### Volume per atom of SrCaTi2O6 (I-42m) as a function of biaxial strain in the (001) plane

To find the biaxial strain in the (001) plane that gives SrCaTi2O6 (I-42m) a volume per atom of 11.10 Å³ (within 0.03 Å³), we ran a series of r2SCAN+D3(BJ)-ATM calculations in the unnamed code. For this question, the choice is limited to -3.6, -2.4, -1.2 and 0 %, since those are the only settings at which runs are possible.

We start at −3.6 %. This gives 10.95 Å³. The current value is too low, and stretching a crystal usually gives it more volume. This points to −2.4 % as the next setting. The run gives 11.12 Å³. That result is close enough to the target, and the search ends. An interpolation between the runs places an exact 11.10 Å³ at about −2.54 %.